Runs with PBE in SIESTA 5.4.2 are used to find the pressure at which NbAlO4 (P-4m2) reaches a minimum direct gap of 2.291 eV. A deviation of up to 0.008 eV is accepted. The crystal structures had been relaxed with PBEsol before these calculations. Calculations are available only at 0, 5, 10 and 20 GPa.

A first calculation at 0 GPa yields 2.211 eV.
The first run used an extreme setting. Its value was too low. Only settings on one side remain. The next run uses 10 GPa. It gives 2.296 eV.
This is within the tolerance. The search ends here.